**Screening crystals that contain nitrogen for a target band gap**

I want to find which of the 16 crystals that contain nitrogen reaches a band gap of 1.527 eV, within 0.100 eV. To answer this I calculate one candidate at a time with HSE06 in VASP 6.6.1. Before these calculations, all structures had been relaxed with PBEsol.

I start from the mean atomic mass, which is available for all candidates:

| candidate | structure | mean atomic mass (u) |
|---|---|---|
| Ge3Sn3N8 | R-3m | 49.01 |
| ScAl2N3 | I-4m2 | 23.49 |
| Y2Al5InN8 | R-3m | 33.72 |
| MgTiN2 | I-42d | 25.05 |
| ScB2N3 | P3m1 | 18.10 |
| HfSiGe2N4O2 | P1 | 43.99 |
| SiGe5N8 | R-3m | 35.95 |
| YScAlN3 | C2/m | 33.81 |
| Lu3InN4 | P4/mmm | 86.97 |
| GaInN2 | C2/m | 53.14 |
| Sc3Al2InN6 | P3m1 | 32.31 |
| Ga2AsN | P3m1 | 57.09 |
| Na6I3N | Fm-3m | 53.26 |
| AlIn3Sb3N | R3m | 93.84 |
| Fe3N | P-6m2 | 45.39 |
| Y2AlGaN4 | Imma | 41.32 |

Earlier results for crystals that contain nitrogen show that those with a higher mean atomic mass mostly have a smaller band gap. This relation guides the choice among the candidates.

Starting with Ga2AsN, I obtain a band gap of 0.000 eV. Below the target, so next comes Y2Al5InN8, whose mean atomic mass is lower at 33.72 u. It gives 1.697 eV. From the last two runs, a straight line reaches the target at a mean atomic mass of about 36.06 u. I took SiGe5N8 (35.95 u), the nearest one left, and got 3.467 eV. Contrary to the rule, SiGe5N8 ends up further from the target. Mean atomic mass does not decide everything, and the search goes on. Since the result is above the target, I picked a crystal with a higher mean atomic mass: Na6I3N, at 53.26 u. It gives 1.423 eV. A straight line through the last two results puts the target at a mean atomic mass of about 52.38 u. Of the remaining candidates, GaInN2 comes nearest (53.14 u), and it gives 1.518 eV. This is the crystal I was looking for, so the search ends here.